For ZrHfTe2Se2 (single layer), the biaxial strain in its plane is sought at which the mean nearest-neighbour distance equals 2.753 Å within a tolerance of 0.001 Å. The calculations are done with CHGNet 0.3.0 in the chgnet package. Calculations can be carried out only at the following settings: -1.5, 0, +1.5 and +3 %.

A first run is made at 0 %. It gives 2.749 Å. The current value is too low. It is known that stretching a crystal usually moves its atoms apart, so the search continues with +3 %, which yields 2.757 Å. Taking the last two runs and assuming a straight line, the target is expected near +1.5 %. The nearest possible setting is +1.5 %, and it gives 2.752 Å. This lies within the tolerance of the target value, and no further runs are needed.